One at a time, 11 crystals that contain hafnium are calculated with PW91 in SIESTA 5.4.2 until one has a density of 12.879 g/cm³, within 0.080 g/cm³.

The mean atomic mass of each candidate is already known:

\begin{tabular}{lrr}
\hline
candidate & structure & mean atomic mass (u) \\
\hline
HfTa2NbN4 & P2/m & 86 \\
ZrHfO4 & P-4m2 & 56 \\
Ba3ZrHf2O9 & P-3m1 & 67 \\
Sr2HfSnO6 & I4/m & 57 \\
Sr2ZrHfO6 & I4/m & 54 \\
Hf3GeO8 & Pmmm & 61 \\
Ba2HfPbO6 & Fm-3m & 76 \\
KLaHf2O6 & P4/mmm & 63 \\
HfTiNb2Si8 & Amm2 & 53 \\
HfTiO4 & Pc & 48 \\
Sr2HfPbO6 & I4/m & 66 \\
\hline
\end{tabular}

Among crystals that contain hafnium, a higher mean atomic mass mostly goes with a higher density, according to earlier results. The search uses this. The search starts with Sr2HfSnO6: 6.758 g/cm³. Too low. Moving to a higher mean atomic mass, the next candidate is Ba2HfPbO6 (76 u), which yields 7.986 g/cm³. That is too low, so a crystal with a higher mean atomic mass comes next: HfTa2NbN4, with 86 u. It gives 12.927 g/cm³. That meets the target of 12.879 g/cm³, and the search stops after three runs.